Our goal: tune the share of Cd replaced by Zn until the volume per atom of LiCdAs (half-Heusler) comes to 17.880 Å³, to within 0.200 Å³. Each run is a PBE calculation done in GPAW. The settings we can run are 0, 25, 50, 75 and 100 %, and those are the only ones available to us.

We begin at 0 %, which gives 21.131 Å³. Since the first run sat at one end of the range and its value was already too high, there is only one direction left to go. So we move to 25 %, which gives 20.237 Å³. A straight line through the last two runs reaches the target at about 91 %. The nearest setting we can use is 100 %, and it gives 17.763 Å³. This result is close enough to the target of 17.880 Å³, which ends the search.